**Which strain along [111] under uniaxial stress gives Si4GeC3 (P-43m) the volume per atom I want**

Goal: a volume per atom of 12.869 Å³ for Si4GeC3 (P-43m), within 0.010 Å³, by adjusting the strain along [111] under uniaxial stress. Calculations: MACE-MPA-0, MACE. Runs are possible at -2, -1, 0, +1 and +2 % and at no other settings.

Starting at 0 %, I get 12.806 Å³. The result so far is too low. Since stretching a crystal usually gives it more volume, I moved to +1 %, which gives 12.872 Å³. This lies within the tolerance, which ends the search after two runs. If I interpolate between runs, the setting for exactly 12.869 Å³ is about +0.95 %.